This search looks for the biaxial strain in the (0001) plane that brings the mean nearest-neighbour distance of Sc3GaO6 (R3) to 2.0303 Å within 0.0020 Å. All runs use PET-OMAD-S in UPET. Runs are possible at -2, -1, 0, +1 and +2 % only, so the answer has to be one of these settings.

At 0 %, the first run yields 2.0060 Å.

The value so far is too low. Since stretching a crystal usually moves its atoms apart, the next setting is +1 %, which gives 2.0170 Å.

A straight line through the last two runs reaches the target at about +2.2 %. The nearest available setting is +2 %, which gives 2.0290 Å.

Here the target of 2.0303 Å is met within the tolerance, after three runs in total.

The table that follows gives every run in the sequence in which it was carried out.

| strain (%) | mean nearest-neighbour distance (Å) |
|---|---|
| 0 | 2.0060 |
| 1 | 2.0170 |
| 2 | 2.0290 |